**Finding the biaxial strain in the (0001) plane that gives In4SbAs2P (R3m) the right density**

At what biaxial strain in the (0001) plane does In4SbAs2P (R3m) arrive at a density of 5.19 g/cm³, give or take 0.01 g/cm³? The search below answers this with PBE calculations in VASP. Runs are available at -2.25, -1.5, -0.75 and 0 % and at no other settings.

Starting at -0.75 %, the calculation returns 5.25 g/cm³.

So far the result is too high. Physics offers a guide here: stretching a crystal usually lowers its density. Following that hint, the next run uses 0 % and yields 5.19 g/cm³.

That falls inside the tolerance, which brings the search to a close.